# Search for the strain along [001] under uniaxial stress that gives RbNbO3 (Amm2) a target band gap

Target: a band gap of 2.25 eV for RbNbO3 (Amm2), within 0.02 eV, reached by adjusting the strain along [001] under uniaxial stress. Each run is a rev-vdW-DF2 calculation in CP2K 2026.2. Runs can be performed at the following settings only: -2.4, -1.2, 0, +1.2 and +2.4 %.

The first run is made at -2.4 %. Result: 2.06 eV. An extreme setting was used first and produced a result below the target. Only one side of the range is left to search. 0 % gave 2.26 eV.

The target is reached within the tolerance, and the search is stopped. By interpolation, the exact target of 2.25 eV corresponds to about -0.12 %.